**Screening films that contain gallium for a specified minimum direct gap**

Task: search 14 films that contain gallium for a minimum direct gap of 1.451 eV within 0.070 eV, running PBE in VASP for one candidate at a time. From earlier calculations, the candidates have the following values of mean nearest-neighbour distance.

```
candidate           crystal structure    film  mean nearest-neighbour distance (Å)
GaCuS2(110)                     I-42d   3.8 Å                               2.2333
Al4GaSb5(11-20)                   R3m   4.4 Å                               2.6438
GaAlN2(100)                    Pca2_1  13.7 Å                               1.8750
Al3Ga2Sb4As(100)                 Imm2   4.3 Å                               2.5888
GaIn4Sb5(010)                      Cm   4.6 Å                               2.7630
Ga2SbP(100)                    Pmn2_1   8.3 Å                               2.4319
GaCuSeS(11-20)                   P3m1   7.9 Å                               2.3333
AlGaAsN(11-20)                   P3m1   5.3 Å                               2.0342
ScGaO3(11-20)                     R3c   7.8 Å                               1.9359
GaIn2SbAs2(010)                  Imm2  19.6 Å                               2.5918
GaN(110)                  zinc blende   9.7 Å                               1.9247
GaInAs2(11-20)                    R3m   8.4 Å                               2.5240
AlGaIn2Sb4(010)                    Cm   4.5 Å                               2.7017
Al4GaSb2As3(11-20)                R3m   4.2 Å                               2.4718
```

Earlier results for films that contain gallium show that a larger mean nearest-neighbour distance mostly goes with a smaller minimum direct gap. This guides the choice.

The first candidate is GaIn4Sb5(010), with a minimum direct gap of 1.299 eV.

Too low, so the next pick has a smaller mean nearest-neighbour distance: Al4GaSb5(11-20), 2.6438 Å, giving 1.467 eV.

This crystal meets the tolerance and ends the search.